This search goes through 12 crystals of space group P-3m1 to find one with a volume per atom of 24.00 Å³, within 0.70 Å³. The volume per atom is calculated for one candidate at a time, using PBE in the unnamed plane-wave code. We already have the mean atomic mass for each candidate, so we list it here:

| candidate | mean atomic mass (u) |
|---|---|
| Mg2S3 | 28.96 |
| Pd3PtSe8 | 95.51 |
| MgB | 17.56 |
| Mg4CdS3 | 38.23 |
| Bi2Te2O3 | 103.02 |
| SnSe2 | 92.22 |
| AlAs5 | 66.93 |
| CCl2 | 27.64 |
| BeTe5 | 107.84 |
| Si3P2 | 29.24 |
| Si5P3 | 29.17 |
| Cs3O2 | 86.15 |

Among crystals of space group P-3m1, a higher mean atomic mass has mostly gone together with a larger volume per atom in earlier results, which helps guide the choice here. The first candidate is SnSe2, and its volume per atom comes out as 30.39 Å³. The result is above the target, so we move to a lower mean atomic mass and try AlAs5, at 66.93 u. It gives 23.97 Å³. So this crystal matches within the tolerance, and the search stops here.